To find the pressure that brings the mean nearest-neighbour distance of Na3SbS4 (I-43m) to 2.556 Å within 0.001 Å, runs with PET-MAD-S 1.6 in UPET are made at several settings. Runs could be performed at 0, 0.5, 1 and 2 GPa and at no other settings.

The first run, at 0 GPa, gives 2.570 Å. Here the value was too high, and pressure usually brings the atoms closer together. The next setting chosen on that basis was 0.5 GPa, giving 2.563 Å.

The last two runs, joined by a straight line, point to about 1.00 GPa. The closest available setting, 1 GPa, gives 2.556 Å. With 2.556 Å at 1 GPa, the search ends after three runs.